Density of Al4Ga2AsP5 (Cm) as a function of biaxial strain in the (001) plane

The biaxial strain in the (001) plane at which the density of Al4Ga2AsP5 (Cm) equals 3.272 g/cm³, to within 0.005 g/cm³, is found by calculations in UPET 0.3.1 with PET-OMAD-S+D3(BJ). Admissible settings: 0, +1, +2 and +3 %. No intermediate values can be computed.

Starting at +3 % gives 3.167 g/cm³. The value so far is too low. Since stretching a crystal usually lowers its density, the next run uses +1 %. It gives 3.235 g/cm³. From the last two runs, a straight line puts the target near -0.1 %. Taking the closest setting, 0 %, gives 3.270 g/cm³. This meets the target 3.272 g/cm³ within the tolerance. The search ends, having taken three runs.